Among 13 crystals of space group Cmcm, the search looks for a mean nearest-neighbour distance of 1.54 Å, allowing 0.06 Å. Each candidate is calculated separately with PBEsol in the unnamed code.

The mean atomic mass of every candidate is already known and is listed below.

```
candidate  mean atomic mass (u)
MnSO4                      25.2
ZrNi                       75.0
Ca2AuN                     72.8
Sn2PbSeS2                  98.0
AgBi2                     175.3
LaSi                       83.5
Rh2W                      129.9
Ti2V                       48.9
Cs2PbTe3                  142.6
MgZr2O5                    35.8
NaBF4                      18.3
AlNi                       42.8
Mg3SeS2                    36.0
```

The search is guided by earlier results for crystals of space group Cmcm, in which a higher mean atomic mass mostly came with a larger mean nearest-neighbour distance.

1. The calculation for Sn2PbSeS2 comes first and yields 2.88 Å.
2. Too high. A crystal with a lower mean atomic mass is chosen, NaBF4 (18.3 u), and gives 1.56 Å.

The search ends with this crystal.